Which of the crystals that contain chromium has the wanted volume per atom

Among 10 crystals that contain chromium, we look for a volume per atom of 13.6 Å³ within 0.4 Å³. Candidates are run one after another, with PBE in VASP.

For all candidates, the mean atomic mass is known in advance:

```
candidate           mean atomic mass (u)
CrSeO6 (Pmma)                      28.37
CrNiC2O6 (R-3)                     23.07
TiCrCN (Cm)                        31.47
CrMoN2 (Pmm2)                      43.99
Nb2Cr4Si5 (Ibam)                   48.57
LaCrGa4 (Pmma)                     78.30
Zn2CrFe (P4/mmm)                   59.65
Tm5Cr21B4 (P6/mmm)                 65.99
CrMoSn4 (P6_222)                  103.80
TiCrSi4 (P2)                       35.37
```

In crystals that contain chromium, a larger volume per atom mostly goes with a higher mean atomic mass, according to earlier results. This guides the search. The search begins with CrNiC2O6. The result is 9.6 Å³. Since the result is too low, the next candidate has a higher mean atomic mass: Nb2Cr4Si5, at 48.57 u, giving 13.1 Å³. A line through the last two points suggests a mean atomic mass of roughly 52.21 u. Among those left, Zn2CrFe is closest at 59.65 u and gives 13.6 Å³. The result meets the target of 13.6 Å³, so this is our crystal.